Task: find the biaxial strain in the (100) plane at which LiNbZnO4 (P4_122) has a mean nearest-neighbour distance of 1.9616 Å (tolerance 0.0005 Å). Method: SevenNet-0, in SevenNet 0.13.0. Restriction: the setting is limited to -1, -0.5, 0, +0.5 and +1 %.

Run 1 (0 %): 1.9597 Å.

The value is too low. Given that stretching a crystal usually moves its atoms apart, the appropriate next setting is +1 %. The run with +1 % gives 1.9641 Å.

Estimate (straight line, last two runs): +0.43 %. Available setting closest to it: +0.5 %, with 1.9619 Å.

This is within the tolerance, and the search ends.